Here the question is which of 9 crystals of space group R-3m that contain nitrogen reaches a transverse speed of sound of 4.43 km/s within 0.10 km/s, answered by calculating one candidate at a time with PET-OMAD-S in UPET 0.3.1. Each candidate's volume per atom has been obtained in earlier calculations. The values are summarised in the following table.

```
candidate  volume per atom (Å³)
Sr2BrN                    23.74
SiGe5N8                    9.64
Zr3Nb2N5                  11.24
Nb5CN4                    10.63
Ca2BrN                    19.77
Sc2GaInN4                 11.06
Ba2BrN                    28.46
Zr2Ti2C3N                 11.13
YScIn2N4                  12.61
```

Among crystals of space group R-3m that contain nitrogen, a larger volume per atom has mostly gone with a lower transverse speed of sound in earlier results, and the choice of candidates follows this trend.

The search opens with Sc2GaInN4, whose transverse speed of sound comes out at 3.77 km/s.

Since the value is below the target, the next choice is SiGe5N8, whose volume per atom is smaller at 9.64 Å³. The result is 5.46 km/s.

The linear estimate based on the last two results is a volume per atom of about 10.51 Å³. Of the candidates not yet calculated, Nb5CN4 (10.63 Å³) lies nearest and yields 4.10 km/s.

At the end of the search, no candidate matched. The results so far, combined with the rule that guided the selection, narrow the expected volume per atom to values between 9.64 Å³ and 10.63 Å³. No candidate left untried falls within these bounds. The closest result, 4.10 km/s, was obtained for Nb5CN4 over three runs in total.